The task is to pick, from 10 crystals of three elements, one with a shear modulus of 262.1 GPa, allowing 5.0 GPa either way. The shear modulus of each candidate is calculated with HISS in the unnamed code, one at a time. The table below lists the volume per atom for each candidate, taken from earlier calculations.

| candidate | volume per atom (Å³) |
|---|---|
| CsBaBr3 (Pnma) | 41.84 |
| Cd2SeO (P-4m2) | 21.06 |
| TaV3C4 (Pm-3m) | 9.26 |
| BaMgGa3 (I-4m2) | 23.62 |
| LiGaSe2 (I-42d) | 23.04 |
| Y3GaO (Pm-3m) | 20.53 |
| Y2C3N6 (C2/m) | 12.61 |
| VSnO4 (Cmmm) | 10.63 |
| Be4CdTe5 (I-4m2) | 24.47 |
| TiPtGe (half-Heusler) | 17.18 |

For crystals of three elements, earlier results show that the volume per atom and the shear modulus mostly move in opposite directions, so that a larger volume per atom goes with a lower shear modulus. We used this trend to pick the next candidate.

The first candidate is CsBaBr3, and its shear modulus comes out as 6.2 GPa. Since we are below the target, we look for a smaller volume per atom. For VSnO4 it is 10.63 Å³, and the result is 133.2 GPa. That is too low. The next candidate should have a smaller volume per atom, so we choose TaV3C4, with 9.26 Å³, and obtain 261.9 GPa. This crystal fulfils the target of 262.1 GPa. It is the one we were looking for, found after three runs.